Tuning the bulk modulus of Pt (fcc) by share of Pt replaced by Ru

To pin down the share of Pt replaced by Ru at which Pt (fcc) had a bulk modulus of 338 GPa, within 3 GPa, a series of PBEsol runs was made in VASP. Only a fixed set of settings was available for the simulations: 0, 25, 50, 75 and 100 %.

The first run, at 100 %, gave 344 GPa. The first run had used the setting at one end of the range, and its value came out too high. That left only settings on one side, so the next run used 75 %, which gave 336 GPa. This matched 338 GPa closely enough, and the search was complete. Interpolated from the runs, the setting for exactly 338 GPa came out at about 81.2 %.